# Identification of a crystal with the required effective hole mass among crystals that contain zinc

Sought is the crystal among 13 crystals that contain zinc with an effective hole mass of 0.16 mₑ, within 0.03 mₑ. The effective hole mass is calculated one candidate at a time with LDA in SIESTA.

From previous calculations, the band gap is available for each candidate. These values are given below.

| candidate | structure | band gap (eV) |
|---|---|---|
| ZnInPS | R3m | 0.822 |
| Zn2Cd2TeSe3 | R3m | 0.486 |
| ZnBeS2 | P-6m2 | 1.799 |
| CaZn2N2 | P-3m1 | 1.104 |
| Zn2Cd2TeSeS2 | Amm2 | 0.684 |
| ZnSn3O4 | P4mm | 0.344 |
| Mg2ZnCdO4 | Pm | 1.484 |
| ScZnAlSnN4 | Pm | 1.008 |
| CdZnS2 | P6_3mc | 1.444 |
| ZnTe | R3m | 1.303 |
| Mg2ZnCdS4 | Cm | 2.222 |
| Hf2ZnGeO6 | R3 | 2.307 |
| Zn4TeSe2S | Cm | 1.079 |

In choosing among the candidates, use is made of the observation that, for crystals that contain zinc, a larger band gap mostly goes with a larger effective hole mass. An effective hole mass of 0.38 mₑ is obtained for CdZnS2, the first candidate. This is too high, so a crystal with a smaller band gap is taken next: CaZn2N2, with 1.104 eV. It gives 0.33 mₑ. The result is too high. ZnInPS, whose band gap is smaller at 0.822 eV, follows and gives 0.20 mₑ. A linear estimate from the last two results places the target near a band gap of 0.735 eV. The closest remaining candidate, Zn2Cd2TeSeS2 at 0.684 eV, yields 0.22 mₑ. The result for Zn2Cd2TeSeS2 moved away from the target, against the rule of thumb, so the band gap is not all that counts. The search is continued. Since the value is too high, Zn2Cd2TeSe3 is calculated next for its smaller band gap of 0.486 eV. The result is 0.18 mₑ. This matches 0.16 mₑ within the tolerance, so the search is concluded with this crystal.